Which pressure gives ZrHf3O8 (Cmmm) a lattice parameter a of 7.0546 Å, within 0.0060 Å? Calculations with r2SCAN in VASP will tell us. Before guessing, remember that the setting can only be 0, 5, 10 and 15 GPa, because those are the runs we are able to do.

Starting with 0 GPa, the result is 7.1387 Å. We are too high at this point. The physics helps here: pressure usually shortens the lattice parameters. So we move to 5 GPa, and that gives 7.0969 Å. A straight line through the last two runs hits the target at about 10.1 GPa. The nearest available setting is 10 GPa, and there we get 7.0582 Å. Close enough to 7.0546 Å, and the search ends after three runs.